The strain along [001] under uniaxial stress is sought at which the volume per atom of Bi4AsIO4 (C2/m) comes to 20.499 Å³, to within 0.010 Å³. Runs use PBEsol with CP2K. The entries for this crystal cover -1.5, -0.75, 0, +0.75 and +1.5 % and no other settings.

Starting at -1.5 %, the run gives 20.228 Å³. The value so far is too low. Since stretching a crystal usually gives it more volume, the next run uses 0 %, which gives 20.356 Å³.

The last two results, joined by a straight line, point to about +1.68 %. At +1.5 %, the nearest setting, the result is 20.494 Å³. This value is close enough to 20.499 Å³, so no further runs are needed. Total: three runs.